# Selecting one of the crystals that contain manganese by its maximum zone-centre phonon frequency without LO shift

Which of 13 crystals that contain manganese has a maximum zone-centre phonon frequency without LO shift of 227 cm⁻¹, within 10 cm⁻¹? The maximum zone-centre phonon frequency without LO shift is calculated one candidate at a time with SevenNet-l3i5 in SevenNet.

The following table gives the volume per atom of every candidate. The values come from earlier calculations.

| candidate | volume per atom (Å³) |
|---|---|
| MnFeNi3Pt3 (P-4m2) | 12.68 |
| Mn2Ni5Pt (P4/mmm) | 12.03 |
| MnCoRu2Ge2 (P3m1) | 13.22 |
| Mn3GaCo3Sn (P4mm) | 12.49 |
| Mg2MnZnO4 (P4mm) | 10.24 |
| MnAlSn (P4/nmm) | 17.10 |
| MnCoNi3Pd3 (Pmm2) | 12.94 |
| Mn2FeSn (Ama2) | 13.98 |
| MgMn2B2 (Cmmm) | 10.05 |
| MnNi2 (I4/mmm) | 10.63 |
| MnCoTe (half-Heusler) | 16.81 |
| Mg2Mn2Te3Se (P3m1) | 24.77 |
| Mn3FeSb4 (P2/m) | 19.35 |

Earlier data on crystals that contain manganese show a trend. A larger volume per atom mostly comes with a lower maximum zone-centre phonon frequency without LO shift.

We start with MnNi2, which gives 327 cm⁻¹. To bring the value down, a crystal with a larger volume per atom is chosen. This is MnCoRu2Ge2 (13.22 Å³), which gives 247 cm⁻¹. A straight line through the last two results puts the target at a volume per atom of about 13.87 Å³. Of those left, Mn2FeSn is nearest, with 13.98 Å³. It gives 261 cm⁻¹. For Mn2FeSn, the value moved the wrong way. The volume per atom is therefore not the only factor. The search goes on. To bring the value down, a crystal with a larger volume per atom is chosen. This is MnCoTe (16.81 Å³), which gives 235 cm⁻¹. This is the crystal sought. The search ends after four runs.